**Searching crystals of space group R-3m for a given elastic constant C11**

Here the search is over 12 crystals of space group R-3m for an elastic constant C11 of 545.3 GPa, allowing 20.0 GPa. The calculations are done one at a time with MACE-MPA-0 in MACE 0.3.16.

From earlier calculations, the volume per atom of each candidate is already known:

```
candidate   volume per atom (Å³)
Sc3AlN4                   10.748
Pb7Se5S2                  29.363
Fe2Ni2Pt                  12.718
ZnPbSe2                   24.082
NaPd2O3                   15.208
CaPbSe2                   28.524
Zr2Co3Ni                  13.865
Eu2Al3In                  23.381
MoSiN2                     9.301
TaNbB2                    12.203
CaLa2HfZn4                23.703
Mn4C3O                     9.399
```

To choose the next candidate, it helps that for crystals of space group R-3m a larger volume per atom has mostly gone with a lower elastic constant C11 in earlier results.

1. I started with Sc3AlN4, whose elastic constant C11 comes out as 426.4 GPa.
2. This is too low. Going to a smaller volume per atom leads to MoSiN2, at 9.301 Å³, which gives 542.4 GPa.

So this is the one, and the search ends after two runs.